To identify which of 10 crystals of three elements reaches a formation energy of -0.88 eV/atom within 0.03 eV/atom, the formation energy is calculated candidate by candidate with PBEsol as implemented in VASP. The mean nearest-neighbour distance of each candidate, known from earlier calculations, is listed in the following table.

\begin{tabular}{lrr}
\hline
candidate & structure & mean nearest-neighbour distance (Å) \\
\hline
Ta5NbC6 & Pmmm & 2.22 \\
Ta2NbGe6 & C222 & 2.65 \\
ZrTi7Si8 & Amm2 & 2.59 \\
CoPtSi4 & R-3m & 2.32 \\
GaAl3As4 & Amm2 & 2.46 \\
TiNb2Re & P2/m & 2.69 \\
MgZn7S8 & Pm & 2.33 \\
KClO3 & P2\_1/m & 1.76 \\
Cu3AsS3 & R3c & 2.23 \\
Ga2InBi3 & P-3m1 & 3.07 \\
\hline
\end{tabular}

Earlier results for crystals of three elements show that those with a larger mean nearest-neighbour distance mostly have a higher formation energy. This trend was used to guide the choice of candidates.

The search is begun with CoPtSi4, giving -0.56 eV/atom. To lower the result, a crystal with a smaller mean nearest-neighbour distance is selected: KClO3 (1.76 Å). Its calculation yields -0.85 eV/atom. This crystal is therefore the one that was sought, and the search was concluded after two runs.